The question addressed here is which thickness of a film with (11-20) faces yields a work function of 4.091 eV for Al3Ni (R-3m), within 0.009 eV. It is answered by PBEsol calculations in SIESTA. Runs can be carried out at 4.2, 5.7, 7.1 and 8.5 Å and at no other settings.

The search is started at 7.1 Å, which yields 4.044 eV.

This value is too low. Since a single run does not show in which direction the setting must be changed, a second calculation is performed at 4.2 Å, which gives 4.168 eV.

The target is bracketed by the runs at 4.2 Å and 7.1 Å. A calculation at 5.7 Å, between the two, gives 4.086 eV.

This is within the tolerance of the target, 4.091 eV, and the search was ended after three runs.

The calculations discussed in this section are collected below, listed in the order in which they were made.

```json
[
  {"thickness (Å)": 7.1, "work function (eV)": 4.044},
  {"thickness (Å)": 4.2, "work function (eV)": 4.168},
  {"thickness (Å)": 5.7, "work function (eV)": 4.086}
]
```